At which biaxial strain in the (0001) plane does the volume per atom of CrAl5 (P6_322) reach 14.55 Å³, within 0.03 Å³? We answer this with PBE calculations in VASP. Our choice is restricted to -1.5, -0.75, 0, +0.75 and +1.5 %, because these are the only settings at which a run can be done.

We start at 0 % and obtain 14.74 Å³.

So far the result is too high. We know that stretching a crystal usually gives it more volume, and this tells us which side to move to. The next setting is −0.75 %, and it gives 14.56 Å³.

That is within the tolerance, and the search ends here.